For 9 crystals of space group P4/mmm that contain oxygen, the question is which one has a minimum direct gap of 1.744 eV within 0.060 eV. Runs use PBEsol with Quantum ESPRESSO, one crystal at a time.

Known formation energy of the candidates, from earlier calculations:

| candidate | formation energy (eV/atom) |
|---|---|
| BaCaZr2O6 | -3.3014 |
| CaZrAl2O6 | -3.0261 |
| KZr2BiO6 | -2.5863 |
| SrZrAl2O6 | -3.0437 |
| Mg2ZrHfO6 | -2.6324 |
| La2ScGaO6 | -3.0844 |
| La2ZnSnO6 | -2.4291 |
| Ti3SnPb2O9 | -2.3571 |
| Ca2NbAlO6 | -3.0223 |

Earlier results for crystals of space group P4/mmm that contain oxygen show that those with a higher formation energy mostly have a smaller minimum direct gap. This trend guides the choice of candidates, and it applies only to crystals of space group P4/mmm that contain oxygen. The search begins with Ti3SnPb2O9, whose minimum direct gap comes out at 1.299 eV. Below target, so a lower formation energy is needed. Mg2ZrHfO6, at -2.6324 eV/atom, gives 1.093 eV. Mg2ZrHfO6 goes against the expected trend and lands further from the target. The formation energy alone does not decide, and the search goes on. The next candidate, Ca2NbAlO6, has a lower formation energy of -3.0223 eV/atom and gives 1.742 eV. This crystal is the one that was looked for. No further candidates are checked.